The aim is to find, among 11 films that contain iodine, a crystal with a minimum direct gap of 3.723 eV, allowing 0.100 eV. Calculations with PBEsol in Quantum ESPRESSO 7.5 are done for one candidate after another.

For each candidate, the table below lists the mean nearest-neighbour distance obtained in earlier calculations.

```
candidate,crystal structure,film,mean nearest-neighbour distance (Å)
KI(001),–,"10 Å, K at the surface",3.4738
Cd2PI(11-20),R3m,4.3 Å,2.5386
CsI(001),rock salt,3.8 Å,3.8160
BaIF(100),P4/nmm,9.2 Å,2.8749
Rb2ICl(110),P4/mmm,5.8 Å,3.3418
Hg2AsI(11-20),R3m,4.5 Å,2.5978
AgIO4(100),I-42m,7.8 Å,1.8946
Cs2IF(100),P4/mbm,4.4 Å,3.0001
BaSrPI(11-20),R3m,6.9 Å,3.0347
Cd2P3I(001),C2/c,7.4 Å,2.4592
Cu5I2Cl3(110),–,"9 Å, I at the surface",2.3081
```

The choice of candidates is guided by earlier results for films that contain iodine, in which a larger mean nearest-neighbour distance usually came with a larger minimum direct gap.

Starting with Cd2PI(11-20), we obtain a minimum direct gap of 2.474 eV.

This is too low, so a crystal with a larger mean nearest-neighbour distance is chosen next: Cs2IF(100), with a mean nearest-neighbour distance of 3.0001 Å. It gives 2.624 eV.

That falls short of the target, which points to a larger mean nearest-neighbour distance. The next candidate is KI(001) (3.4738 Å), and it yields 3.991 eV.

A linear estimate from the last two results suggests a mean nearest-neighbour distance near 3.3809 Å. The closest remaining candidate is Rb2ICl(110), with 3.3418 Å, which yields 3.792 eV.

This crystal is therefore the one being looked for, and the search stops.